At which share of Ge replaced by Si does the mean nearest-neighbour distance of Ge (P4_32_12) come to 2.48 Å, within 0.01 Å? Calculations with r2SCAN in the unnamed plane-wave code answer this. The data set covers 0, 33.3, 50, 75 and 100 % and no intermediate settings.

At 100 %, the starting run gives 2.37 Å.

Starting from an end of the range produced a value that was too low, so all remaining candidates lie on one side. Next in line is 50 %, with a result of 2.41 Å.

Since the direction was right but the step too small, 33.3 % comes next, with 2.43 Å.

That step moved in the right direction without reaching the target. A run at 0 %, further on, gives 2.48 Å.

That is within the tolerance. The setting sought is 0 %, with 2.48 Å, found after four runs.